# The minimum direct gap of C (diamond) as a function of the biaxial strain in the (001) plane

The question here is which biaxial strain in the (001) plane brings the minimum direct gap of C (diamond) to 5.551 eV within 0.005 eV, and we address it with PBE+D4 in the unnamed plane-wave code. Runs were possible at -1.5, -1, -0.5 and 0 % and at no other settings, which limits the question to these points.

We begin at 0 %, which yields 5.616 eV.

With the first run at a limit of the range and its value too high, the search could move in one direction only. It turned next to -1 %, and the result was 5.550 eV.

That is close enough to the target of 5.551 eV, and the search is complete after two runs.